Setting strain along [001] under uniaxial stress for a target volume per atom in SrSe (rock salt)

The question is at which strain along [001] under uniaxial stress the volume per atom of SrSe (rock salt) reaches 30.1 Å³, within 0.1 Å³. Calculations with PBEsol in VASP 6.6.1 answer it. Only the settings -2.4, -1.2, 0, +1.2 and +2.4 % are available for runs.

Run one is at −1.2 %. It gives 29.6 Å³.

It is known that stretching a crystal usually gives it more volume. The value reached so far is too low. The next run therefore uses +1.2 %. Its result is 30.1 Å³. This value counts as a match for the target of 30.1 Å³. The search ends here.